### Finding the biaxial strain in the (111) plane that gives AlRu (CsCl type) a chosen strain normal to the plane

At which biaxial strain in the (111) plane does AlRu (CsCl type) reach a strain normal to the plane of −0.41 %, within 0.10 %? We determine this by PBEsol calculations with Quantum ESPRESSO 7.5. The runs can only be carried out at the following settings: -1.5, -0.75, +0.75 and +1.5 %.

At −1.5 %, the first calculation gives 1.04 %.

Known from physics: a crystal that is stretched in a plane usually gets thinner across it. With the current value too high, the search moves to −0.75 % and obtains 0.50 %.

A straight line through the two latest points gives about +0.51 %. We run the nearest available setting, +0.75 %, and get −0.47 %.

With this, the target of −0.41 % is met within the tolerance, and the search stops.